# Matching a target density across crystals of space group P2/m

Which of 12 crystals of space group P2/m has a density of 5.599 g/cm³, within 0.300 g/cm³? We calculate the density one candidate at a time with r2SCAN in GPAW. For each candidate we already know the mean atomic mass, as listed below.

```
candidate	mean atomic mass (u)
CaGa2C2	40.7
LiGa2Cd	64.7
CaAl2C2	23.6
TaW3Si8	79.8
CaIn2C2	58.7
SiP2C	25.5
Si3Ge	39.2
Ta8NbWC10	92.2
InCu7O4	52.0
NiIrRu2Si8	56.5
YSc2InN4	43.7
TiTaNb2C4	57.8
```

We choose candidates using a trend from earlier results for crystals of space group P2/m: where the mean atomic mass is higher, the density is mostly higher.

1. We start with InCu7O4, which gives 6.097 g/cm³.
2. Too high, so we pick YSc2InN4, with a lower mean atomic mass of 43.7 u, and get 5.806 g/cm³.

The search therefore ends with this crystal as the one we are looking for.